The question is which of 14 crystals that contain cobalt has a density of 12.9 g/cm³, within 0.2 g/cm³. The density is calculated with optB88-vdW in VASP 6.6.1, one candidate at a time.

The mean atomic mass of each candidate is already known and listed below.

| candidate | mean atomic mass (u) |
|---|---|
| KMg9Co2 (P6/mmm) | 31.31 |
| FeCo4Ni (P3m1) | 58.38 |
| Nb4CoP (P4/mcc) | 76.92 |
| CoMo (CsCl type) | 77.44 |
| LaCo2B2 (I4/mmm) | 55.68 |
| CoPtSi (P6_3/mmc) | 94.03 |
| Co3W (Cu3Au type) | 90.16 |
| FeCo (CsCl type) | 57.39 |
| HfTa2NbCo6Ge2 (P3m1) | 94.35 |
| TiCoSb (half-Heusler) | 76.19 |
| Fe2CoNi (P4/mmm) | 57.33 |
| AlCo3 (Cu3Au type) | 50.95 |
| Ti2Co3Pt3 (R-3m) | 107.22 |
| CoMo (Pmma) | 77.44 |

Among crystals that contain cobalt, a higher mean atomic mass mostly goes with a higher density, according to earlier results. The search uses this trend to pick the next candidate.

First, AlCo3 is calculated, giving a density of 7.5 g/cm³. This is too low, so a crystal with a higher mean atomic mass is next: Co3W, with 90.16 u. It gives 13.0 g/cm³. This is the crystal sought, and the search ends.